Which of 13 sheets that contain hafnium has an ionisation energy of 6.4 eV, within 0.1 eV? The ionisation energy is calculated with LDA in GPAW 26.7.0, one candidate at a time. The crystal structures were relaxed beforehand with r2SCAN+D3(BJ). We start from earlier calculations of the band gap. The table gives it for every candidate.

```
candidate           form  band gap (eV)
Hf2TiS6     single layer           0.53
HfSn2S6     single layer           0.84
Zr2HfSe6        3 layers           0.36
HfS3            3 layers           0.88
Hf3SeS5     single layer           0.97
Hf2TiSe3S3  single layer           0.16
HfSn2Se5S       2 layers           0.28
ZrHfSe2S2   single layer           0.56
HfTiSe2S2   single layer           0.00
ZrHfSn2S8       2 layers           1.12
ZrHfS4          2 layers           0.94
ZrHf4Se10   single layer           0.44
Hf3Se5S         2 layers           0.54
```

The choice is guided by earlier results. For sheets that contain hafnium, a larger band gap mostly means a higher ionisation energy.

We start with HfTiSe2S2, which gives 5.7 eV. Below target. We move to a larger band gap and calculate ZrHfSe2S2, at 0.56 eV. This gives 6.0 eV. The result is below the target, so we pick a crystal with a larger band gap. This is HfS3, with 0.88 eV. It yields 6.0 eV. Too low. Next comes ZrHfSn2S8, whose band gap is larger at 1.12 eV. Its result is 6.8 eV. By a linear estimate, the target corresponds to a band gap of about 1.00 eV. Among those left, Hf3SeS5 (0.97 eV) is closest. The calculation gives 6.4 eV. Its result lies within the tolerance of the target value, 6.4 eV. This crystal is the one sought.